The question is what share of Se replaced by Te brings the entropy at 298 K of SrSe (rock salt) to 41.17 J/(K·mol of atoms), give or take 0.20 J/(K·mol of atoms). It is settled by PET-OMAD-S calculations in UPET 0.3.1. The available settings are 0, 25, 50, 75 and 100 %, and no others.

A first run is made at 25 %. It gives 42.88 J/(K·mol of atoms). Too high. The direction is not yet known, so a second run is made at 75 %. It gives 45.31 J/(K·mol of atoms).

Wrong direction. The next run is at 0 %, on the other side, and gives 41.10 J/(K·mol of atoms). This lies close enough to the target of 41.17 J/(K·mol of atoms), and the search stops after three runs. Interpolated between runs, the value would be exactly 41.17 J/(K·mol of atoms) at about 1.0 %.